Our aim is to find the pressure at which NiPdSiGe (Pm) has a lattice parameter a of 5.476 Å, within 0.003 Å. To this end we carry out a series of MACE-MPA-0 calculations in MACE 0.3.16. In answering this, we are restricted to the settings at which a run can be made, namely 0, 3, 6 and 9 GPa.

We begin at 0 GPa, where the calculation yields 5.500 Å. So far the result is too high. Physics tells us that pressure usually shortens the lattice parameters, and following that hint we move to 6 GPa, where the value comes out at 5.460 Å.

By a linear estimate from the last two runs, the target should lie at about 3.6 GPa. The run at 3 GPa, the nearest setting available, gives 5.478 Å. That falls within the tolerance, so no further runs are needed, and the search is complete after three runs.